Sought: the share of Mo replaced by Fe at which MoC (WC type) has a distance to the site's neighbours of 2.1381 Å, within 0.0010 Å. Calculated with PBEsol in VASP. No settings other than 0, 5.56, 12.5 and 25 % are available for runs.

First run at 25 %: 2.1275 Å.

Because the first run, at the end of the range, already came out too low, the search moves to the remaining side and continues with 12.5 %: 2.1352 Å.

A linear estimate through the last two results gives about 7.8 %. Nearest available is 5.56 %: 2.1380 Å.

This meets the target within the tolerance. The search ends after three runs.